### Matching a target ionisation energy within films with (11-20) faces that contain chlorine

One candidate at a time, HSE06@PBE runs in GPAW 26.7.0 look for a crystal among 11 films with (11-20) faces that contain chlorine with an ionisation energy of 7.264 eV, within 0.200 eV. All crystal structures had been relaxed with another method, PBE, before these runs. From earlier calculations, the candidates have the following band gaps:

| candidate | crystal structure | film | band gap (eV) |
|---|---|---|---|
| CsNaCl2(11-20) | R-3m | 8.9 Å | 5.7 |
| Ag2BrCl(11-20) | R-3m | 4.1 Å | 4.1 |
| LiYNCl(11-20) | R3m | 3.5 Å | 2.8 |
| Cs6IClO2(11-20) | P-6m2 | 8.1 Å | 2.8 |
| CaHCl(11-20) | P6_3/mmc | 3.8 Å | 4.6 |
| Ca2ClF3(11-20) | R3m | 7.8 Å | 6.5 |
| Sr2IBrCl2(11-20) | R3m | 9.6 Å | 4.7 |
| LiCl(11-20) | wurtzite | 13.7 Å | 7.1 |
| KNaCl2(11-20) | R-3m | 10.6 Å | 5.6 |
| CaClF(11-20) | P6_3/mmc | 7.8 Å | 6.8 |
| K2NaCl3(11-20) | P-3m1 | 4.3 Å | 5.8 |

For films with (11-20) faces that contain chlorine, earlier results suggest that the ionisation energy is mostly higher where the band gap is larger, so the choice follows the band gap. First candidate: CaHCl(11-20), with an ionisation energy of 6.388 eV. Since the result falls short of the target, the next candidate is chosen with a larger band gap. This is KNaCl2(11-20), with a band gap of 5.6 eV, and its calculation yields 6.981 eV. A straight line through the two latest results reaches the target at a band gap of about 6.1 eV. Next is K2NaCl3(11-20), the closest left at 5.8 eV, giving 7.175 eV. That matches the target of 7.264 eV, so this is the crystal sought, found after three runs.